Target: formation energy of -0.760 eV/atom, tolerance 0.090 eV/atom, among 11 crystals of space group P4/mmm. Formation energy is computed per candidate, using r2SCAN in the unnamed code. Mean nearest-neighbour distance of the candidates, from earlier calculations:

| candidate | mean nearest-neighbour distance (Å) |
|---|---|
| ZrHfSiB | 2.565 |
| TaAl4W | 2.704 |
| ZrInN2 | 2.312 |
| TiTaAl2 | 2.821 |
| Hf3GeO8 | 2.156 |
| TiAl | 2.815 |
| Ti2AlIr | 2.710 |
| InAu2Pd | 2.885 |
| Ba2InPO6 | 2.047 |
| Ta2RuW | 2.762 |
| InCuSn2 | 3.143 |

The choice follows a trend seen before in crystals of space group P4/mmm. A larger mean nearest-neighbour distance there mostly means a higher formation energy.

Run 1, ZrHfSiB: -0.434 eV/atom. This is too high, so a crystal with a smaller mean nearest-neighbour distance comes next: ZrInN2, whose mean nearest-neighbour distance is 2.312 Å. It gives -0.759 eV/atom. The result is close enough to -0.760 eV/atom, so this crystal is the one. Search finished.